Crystals that contain barium screened for a given formation energy

The formation energy was to come to -3.0214 eV/atom, within 0.1000 eV/atom, for one of 10 crystals that contain barium. The candidates were calculated singly with PBE in GPAW.

Each candidate's volume per atom, known from previous calculations, is shown in the table below.

```
candidate            volume per atom (Å³)
BaSiBH (P3m1)                      16.196
BaSnS3 (P6_3/mmc)                  26.650
BaSrAlGa7 (Cm)                     22.630
BaCd3O4 (Pm-3m)                    15.889
Rb2BaSrBr6 (P2_1/c)                42.400
Ba3ZrTiSnO9 (Amm2)                 14.232
BaCaCd4Sb4 (P2/m)                  31.342
BaZrTe3 (P6_3/mmc)                 34.884
Cs2Ba3Sr3 (R3m)                    66.777
Ba2SrTi3O9 (P3m1)                  13.072
```

Previous results for crystals that contain barium indicated that the formation energy mostly rose with the volume per atom, those with a larger volume per atom having a higher formation energy. The search followed this. The calculation for BaZrTe3, taken first, gave -1.1789 eV/atom. Since the value exceeded the target, Ba2SrTi3O9, with its smaller volume per atom of 13.072 Å³, was taken next, giving -3.0806 eV/atom. This crystal met the target within the tolerance, so the search ended here.